## Screening of crystals that contain iron for shortest interatomic distance

Among 13 crystals that contain iron, a crystal with a shortest interatomic distance of 2.490 Å within 0.020 Å is sought. The shortest interatomic distance is obtained for one candidate after another from r2SCAN calculations in the unnamed code. The mean atomic masses of the candidates are known beforehand and are tabulated below.

| candidate | structure | mean atomic mass (u) |
|---|---|---|
| FeNi3 | Cu3Au type | 58.0 |
| FeGe2 | I4/mcm | 67.0 |
| FeCo | CsCl type | 57.4 |
| FeI3 | ReO3 type | 109.1 |
| FeS2 | Pa-3 | 40.0 |
| FeSi | P2_13 | 42.0 |
| Fe2Si | P-3m1 | 46.6 |
| Mg2FeH6 | Fm-3m | 12.3 |
| FeS2 | Pnnm | 40.0 |
| FeBr3 | ReO3 type | 73.9 |
| FeAs | CsCl type | 65.4 |
| FeGe | rock salt | 64.2 |
| FeGe | P6/mmm | 64.2 |

Within crystals that contain iron, earlier results show a larger shortest interatomic distance for most of those with a higher mean atomic mass. This serves as a guide in choosing among the candidates.

1. Starting with Fe2Si, the calculation yields a shortest interatomic distance of 2.352 Å.
2. The result lies below the target, so FeCo is taken next because of its higher mean atomic mass of 57.4 u. It gives 2.458 Å.
3. The linear estimate based on the last two results corresponds to a mean atomic mass of approximately 60.7 u. The next candidate is therefore FeNi3, with 58.0 u, which gives 2.485 Å.

This crystal meets the target of 2.490 Å within the tolerance and is the one sought.